Finding the share of Zn replaced by Cd at which MgZn5O6 (C2) reaches a target band gap

To find the share of Zn replaced by Cd that gives MgZn5O6 (C2) a band gap of 0.310 eV (within 0.040 eV), I ran a series of PBE calculations in CP2K. Of all the settings one might want, only 0, 20, 60 and 80 % can actually be computed.

The first calculation is at 20 % and yields 0.688 eV. Since the result is too high and a single run cannot tell the direction, I checked 80 % as well. The result there is 0.179 eV. From a straight line through the two most recent results, the target should be at about 65 %. The run at 60 %, as close as possible to that, gives 0.295 eV. That is within tolerance of the target, so the search stops here.

The full list of runs, in the order they were carried out, is below.

| share replaced (%) | band gap (eV) |
|---|---|
| 20 | 0.688 |
| 80 | 0.179 |
| 60 | 0.295 |